# Adjusting share of Mg replaced by Cd to reach a set lattice parameter a for Mg2Si (antifluorite)

The share of Mg replaced by Cd is sought at which Mg2Si (antifluorite) has a lattice parameter a of 6.401 Å (tolerance 0.005 Å). Runs are done with r2SCAN in VASP. Calculations are restricted to the settings 0, 12.5, 62.5, 87.5 and 100 %.

The initial calculation is made at 62.5 % and returns 6.360 Å.

Below target. A run at 12.5 % is added to determine the direction and returns 6.331 Å.

Since the last step increased the deviation, the search switches to 100 %, which yields 6.421 Å.

A straight line through the two latest points meets the target near 81 %, so 87.5 % is chosen. Result: 6.399 Å.

That meets the target of 6.401 Å within the set tolerance, so no further runs are needed.

For reference, the following table gives every run made so far, in chronological order.

```
share replaced (%)  a (Å)
62.5                6.360
12.5                6.331
100                 6.421
87.5                6.399
```